## Selecting a crystal from the crystals that contain sulfur by its band gap

To find a crystal among 10 crystals that contain sulfur with a band gap of 2.0 eV (within 0.2 eV), candidates were calculated one after another at the HISS level using the unnamed plane-wave code. Prior to these calculations, all structures were relaxed with r2SCAN.

Each candidate's mean atomic mass, known in advance, is listed below.

```
candidate    structure  mean atomic mass (u)
V5S4              I4/m                    43
LiGaS2           I-42d                    35
Li3PS4           I-42m                    23
InCuSeS             P1                    72
Ag2S3             Fdd2                    62
ZnS               P3m1                    49
YCuS2             Pnma                    54
LiAlS2           I-42d                    25
ZnS        zinc blende                    49
CdHg2S3           Imm2                   102
```

Since earlier results for crystals that contain sulfur show that a higher mean atomic mass mostly goes with a smaller band gap, the candidates are chosen with this in mind.

The search starts with ZnS (P3m1), which yields a band gap of 3.9 eV. As the result is too high, InCuSeS was taken next because of its higher mean atomic mass, 72 u, and it gives 0.7 eV. On a linear estimate, the target should be met at a mean atomic mass near 63 u. Ag2S3, with a mean atomic mass of 62 u, is the nearest of the remaining crystals and gives 2.4 eV. The search therefore concludes without finding a suitable crystal. According to the guiding rule and the values obtained so far, the mean atomic mass of the wanted crystal should lie between 62 u and 72 u, but every untried candidate lies outside this window. The nearest value, 2.4 eV, was found for Ag2S3.